Transverse speed of sound among crystals of two elements

To find which of 11 crystals of two elements came to a transverse speed of sound of 0.452 km/s, within 0.100 km/s, candidates were calculated singly in VASP with SCAN.

Each candidate's mean atomic mass had been known before the search and is given here.

| candidate | structure | mean atomic mass (u) |
|---|---|---|
| ZrRu | CsCl type | 96 |
| GaAu3 | Cu3Au type | 165 |
| TiO2 | P4_2/mnm | 27 |
| HfN | rock salt | 96 |
| PbTe | rock salt | 167 |
| LiF | rock salt | 13 |
| ZrC | rock salt | 52 |
| MgAg | CsCl type | 66 |
| PbSe | rock salt | 143 |
| AlSb | wurtzite | 74 |
| HfRu | CsCl type | 140 |

Earlier results for crystals of two elements showed that those with a higher mean atomic mass mostly had a lower transverse speed of sound, and this guided the choice of candidates.

1. The calculation for AlSb, the starting candidate, gave 2.755 km/s.
2. The result was too high, so a crystal with a higher mean atomic mass was taken next: GaAu3, whose mean atomic mass is 165 u. It gave 0.406 km/s.

With this result the crystal sought was found, and no further candidates were calculated.